Calculations with rSCAN in Quantum ESPRESSO serve to find the pressure that brings the band gap of Si (P6_3/mmc) to 0.51 eV, to within 0.01 eV. The calculations rest on structures relaxed earlier with PBEsol. Calculations are available only at 0, 2, 4 and 8 GPa, so the answer must be chosen from these settings.

At 0 GPa, the starting point, the result is 0.54 eV. The opening run, at the outermost setting, returned a value that is too high. The remaining candidates all lie on one side of it, so 4 GPa follows, with a result of 0.46 eV.

The last two points, joined by a straight line, meet the target at roughly 1.5 GPa. The closest available setting is 2 GPa, with a result of 0.50 eV. The result is within the tolerance, which ends the search after three runs.